The task is to find the biaxial strain in the (001) plane at which ZnS (zinc blende) has a mean nearest-neighbour distance of 2.3308 Å, to within 0.0010 Å. Each run uses Stillinger-Weber in LAMMPS 22 Jul 2025. Runs can only be done at -2.4, -1.2, 0, +1.2 and +2.4 %. Nothing in between is available.

We start at 0 % and obtain 2.3409 Å.
The value so far is too high. Since stretching a crystal usually moves its atoms apart, the next run moves to -1.2 %, which gives 2.3347 Å.
Joining the last two results by a straight line gives about -2.0 % for the target. At -2.4 %, the nearest setting, the result is 2.3302 Å.
That is close enough to the target of 2.3308 Å, so the search stops here after three runs.